Calculations with PET-MAD-S 1.6 in UPET were used to determine the pressure at which Ag4Bi (Ccce) attains a mean nearest-neighbour distance of 2.845 Å, within 0.001 Å. Only the settings 0, 0.5, 1 and 1.5 GPa are accessible in the present set of runs.

Our initial setting of 0 GPa gives 2.851 Å.

At this stage the result was too high. It is known that pressure usually brings the atoms closer together, so 0.5 GPa was chosen next, giving 2.845 Å. This lies within the tolerance, and the search for 2.845 Å ended after two runs.